### Which biaxial strain in the (11-20) plane gives Al2Ga3InN6 (R3) the volume per atom I want

This page records a search for the biaxial strain in the (11-20) plane that brings the volume per atom of Al2Ga3InN6 (R3) to 11.296 Å³ (tolerance 0.030 Å³), using r2SCAN in VASP. I have -3, -2, -1 and 0 % to choose from when setting up runs, and nothing in between.

I began with 0 % and got 11.680 Å³. The result so far is too high. Since stretching a crystal usually gives it more volume, I moved to −1 %, which gives 11.524 Å³.

A straight line through the last two runs reaches the target at about −2.5 %. The nearest setting available is −2 %, which gives 11.372 Å³. Right direction, not far enough yet. Next is −3 %, giving 11.222 Å³. The two neighbouring settings −3 % and −2 % enclose the target of 11.296 Å³, but both results miss it by more than the tolerance. The best I have is −3 %, which gives 11.222 Å³. By linear interpolation, the target would sit at about −2.5 %.